Calculations with PBE in GPAW were run on one candidate at a time to find which of 8 films with (110) faces that contain bismuth had a work function of 3.63 eV, within 0.02 eV. Earlier calculations had already given mean nearest-neighbour distance for every candidate. These values are listed below.

| candidate | crystal structure | film | mean nearest-neighbour distance (Å) |
|---|---|---|---|
| LuPtBi(110) | half-Heusler | 4.7 Å | 2.72 |
| YPtBi(110) | half-Heusler | 7.2 Å | 2.84 |
| NaBi(110) | P4/mmm | 9.7 Å | 3.28 |
| ZrCoBi(110) | half-Heusler | 6.6 Å | 2.60 |
| NbBi(110) | I4_1md | 8.2 Å | 2.69 |
| Ga2BiSb(110) | I-42d | 6.7 Å | 2.71 |
| Tl2BiAs(110) | – | 9 Å, Bi at the surface | 2.76 |
| LaBi(110) | rock salt | 14.1 Å | 3.27 |

Earlier results for films with (110) faces that contain bismuth showed that those with a larger mean nearest-neighbour distance mostly had a smaller work function. This guided the choice of candidates. The search began with NaBi(110), whose work function came out as 3.10 eV. The value was too low. The search moved to a smaller mean nearest-neighbour distance with YPtBi(110) (2.84 Å), which gave 3.71 eV. To bring the value down toward the target, LaBi(110) was taken next for its larger mean nearest-neighbour distance of 3.27 Å. The result was 3.47 eV. The search ended without a match. Based on the results so far and the rule that guided the search, the wanted crystal was expected to have a mean nearest-neighbour distance between 2.84 Å and 3.27 Å, but none of the untried candidates fell in that range. The closest result was that of YPtBi(110), at 3.71 eV.